Candidates: 10 crystals that contain manganese. Wanted: a density of 2.80 g/cm³, allowing 0.40 g/cm³. Each is calculated in turn with PET-OMat-S in UPET.

The table gives the mean atomic mass of every candidate, already known before the search.

```
candidate,structure,mean atomic mass (u)
MnCu2SiS4,Pmn2_1,42.3
MnFeAs,P4/nmm,61.9
Mg3Mn,Cu3Au type,32.0
MgMn6Ge6,P6/mmm,60.7
Mn2Ni4PdPt,Pmm2,80.8
MnFePt2,I-4m2,125.2
MnFe2Co,P-6m2,56.4
MnNi2Pd2Pt3,Cmmm,121.3
MnAlRu2,Heusler,71.0
Mn2Al2GaSi,P4mm,43.6
```

For crystals that contain manganese, a higher mean atomic mass has mostly gone with a higher density in earlier results. This guides the choice here.

First candidate: MnCu2SiS4, density 3.78 g/cm³.

Going to a lower mean atomic mass because the value is too high: Mg3Mn, mean atomic mass 32.0 u, result 2.69 g/cm³.

Match found: this is the crystal that was looked for. Search closed.